### Setting the transverse strain of Cr3Fe3Sn2 (P-6m2) through the strain along [0001] under uniaxial stress

At which strain along [0001] under uniaxial stress does the transverse strain of Cr3Fe3Sn2 (P-6m2) reach −0.3 %, within 0.1 %? Answered by PET-OMat-S calculations in UPET. Settings other than -2, -1, +1 and +2 % cannot be run.

At +2 % the result is −0.5 %.

The value is too low. Since a crystal that is stretched in one direction usually shrinks across it, the next setting is +1 %, which gives −0.2 %.

This is within tolerance, and the search ends after two runs.